We searched 14 point defects in crystals that contain cadmium for a crystal whose change in volume per atom equals −3.3 % to within 0.2 %, calculating one candidate at a time with PBE in VASP 6.6.1. Values of the distance to the site's neighbours from earlier calculations are given for all candidates in the table that follows.

| candidate | crystal structure | defect | mean distance to neighbours (Å) |
|---|---|---|---|
| Cd4SiSnO8 | F-43m | 12.5% Al | 2.0107 |
| MgCdTeS | P3m1 | Li-doped, +1% biaxial strain in the (0001) plane, cell of 36 atoms | 2.6470 |
| ZnCdO2 | P3m1 | 5.56% N | 2.0717 |
| MgZn2Cd3S6 | P3m1 | Ag-doped, cell of 36 atoms | 2.4975 |
| Cr2CdS4 | spinel | Al-doped, cell of 28 atoms | 2.3224 |
| Zn3Cd2O5 | Cm | Cl-doped, cell of 30 atoms | 2.5580 |
| CdSnPb4Te6 | P-3m1 | Sb-doped, cell of 36 atoms | 3.1547 |
| VCdAgO4 | Pnma | Mg-doped, cell of 28 atoms | 2.0699 |
| Zn4CdSe5 | R3m | 6.67% As | 2.4349 |
| ZnCdTe2 | P3m1 | Tl-doped, cell of 36 atoms | 2.9981 |
| Cd4TeSe3 | P3m1 | I-doped, +2.4% biaxial strain in the (0001) plane, cell of 32 atoms | 3.0990 |
| Cd3SeS2 | P3m1 | Mn-doped, cell of 36 atoms | 2.5259 |
| CdPd5Se | P4/mmm | Mg-doped, cell of 28 atoms | 2.8411 |
| MgZn3CdSe5 | R3m | 20% N | 2.3916 |

The choice was guided by earlier results for point defects in crystals that contain cadmium, in which a larger distance to the site's neighbours mostly went with a larger change in volume per atom.

A first calculation for Li-doped MgCdTeS yielded a change in volume per atom of 0.3 %. The value was above the target. A crystal with a smaller distance to the site's neighbours, ZnCdO2 with 5.56% N at 2.0717 Å, was calculated next and yielded −0.1 %. As the last result was too high, the search moved to a smaller distance to the site's neighbours and took Cd4SiSnO8 with 12.5% Al (2.0107 Å), giving −3.2 %. This crystal was therefore the one sought, and the search ended.